The question is which of 14 crystals that contain bismuth has a volume per atom of 12.620 Å³, within 0.800 Å³. The volume per atom is calculated with PBEsol in SIESTA 5.4.2, for one candidate at a time. The candidates and their known values of mean atomic mass are shown below.

```
candidate  structure  mean atomic mass (u)
Pb4Bi2PN        Amm2                161.47
AlGa2BiN4         Pm                 53.93
Cd2BiCl          R3m                117.31
In2BiSb         P4mm                140.09
GaAg6Bi         Pmm2                115.74
Bi7As            R3m                192.22
BiOF            R-3m                 81.33
LiLaBi2       P4/nmm                140.95
Ca2Bi         I4/mmm                 96.38
Ca4Bi2PN        Amm2                 77.91
BiSbTe3         Immm                142.71
LiBiO3          R-3c                 52.78
SrFeSnBi      I4/mmm                117.79
LiBiSe2         R-3m                 93.47
```

For crystals that contain bismuth, a higher mean atomic mass mostly goes with a larger volume per atom. The search uses this as a guide.

1. The search begins with Ca2Bi, which gives 32.113 Å³.
2. Since this is too high, LiBiO3 is chosen next. Its mean atomic mass, 52.78 u, is lower. It gives 12.455 Å³.

So this crystal meets the target of 12.620 Å³. The search stops.